## The pressure at which LiTa2AgO6 (Cmmm) reaches a chosen lattice parameter c

Using PBE as run in VASP, calculations are performed for LiTa2AgO6 (Cmmm) at several values of the pressure until its lattice parameter c lies within 0.0020 Å of 3.9454 Å. The calculations are possible at the settings 0, 2, 4 and 6 GPa and at no others.

Starting at 0 GPa, the calculation returns 3.9757 Å. So far the value is too high. Since pressure usually shortens the lattice parameters, the next setting should lie on the side that corrects this, and 4 GPa was chosen. It gave 3.9546 Å. A straight line through the last two results reaches the target at about 5.7 GPa. The nearest available setting is 6 GPa, which gives 3.9450 Å. The value now agrees with the target of 3.9454 Å within the tolerance, and the search is complete after three runs.